**A search among crystals of space group I-4m2 for a wanted transverse speed of sound**

Among 12 crystals of space group I-4m2, which one has a transverse speed of sound of 1.24 km/s, within 0.07 km/s? To answer this, we calculate the transverse speed of sound with MACE-MPA-0 in MACE, one candidate after another.

The mean nearest-neighbour distance of each candidate is known from earlier calculations. The values are listed below.

| candidate | mean nearest-neighbour distance (Å) |
|---|---|
| SrNiWAs2 | 2.6478 |
| Ga2CuPS2 | 2.3363 |
| In2CuAsSe2 | 2.5571 |
| AlIn2AsP2 | 2.5097 |
| ScTaO4 | 2.0061 |
| Na2LaNdO4 | 2.4226 |
| CuAg2Sn | 2.9102 |
| In3SbN2 | 2.3245 |
| In2CuSbSe2 | 2.6133 |
| AlIn2Sb3 | 2.7769 |
| Cd3Se2S | 2.6422 |
| In2CuBiSe2 | 2.6273 |

The choice is guided by a trend. For crystals of space group I-4m2, those with a larger mean nearest-neighbour distance mostly show a lower transverse speed of sound.

We begin with Na2LaNdO4. The result is 2.89 km/s. Too high. We move to a larger mean nearest-neighbour distance and select CuAg2Sn, with 2.9102 Å. There the value is 1.21 km/s. This crystal meets the requirement, and the search ends.